Runs with r2SCAN in the unnamed plane-wave code search for the shear strain between [001] and [100] that brings the mean nearest-neighbour distance of CaCuO2 (P4/mmm) to 2.043 Å, within 0.001 Å. Runs are possible only at 0, +1.8, +3.6 and +5.4 %.

A first calculation at 0 % returns 2.059 Å. Already at an end of the range, the first run gave a value that is too high. That leaves settings on one side only. Next is +1.8 %, which gives 2.053 Å. By a linear estimate, the target lies near +4.8 %. The next run uses the nearest setting, +5.4 %, and returns 2.043 Å. Close enough to 2.043 Å. The search stops after three runs.